At which biaxial strain in the (001) plane does the strain normal to the plane of Fe2Co3Pt3 (P-4m2) reach -1.5 %, within 0.3 %? This is determined by calculations with CHGNet 0.3.0 in the chgnet package. No settings other than -1.6, -0.8, +0.8 and +1.6 % were considered in the calculations.

The first run, at -0.8 %, gives 1.4 %. The next run used +1.6 %, which gave -2.5 %. This setting was chosen on the side indicated by physics, since a crystal that is stretched in a plane usually gets thinner across it and the preceding value was too high.

The last two runs, joined by a straight line, place the target at about +0.98 %. At +0.8 %, the nearest setting available, -1.3 % is obtained. This value lies within the tolerance, so the search was concluded after three runs.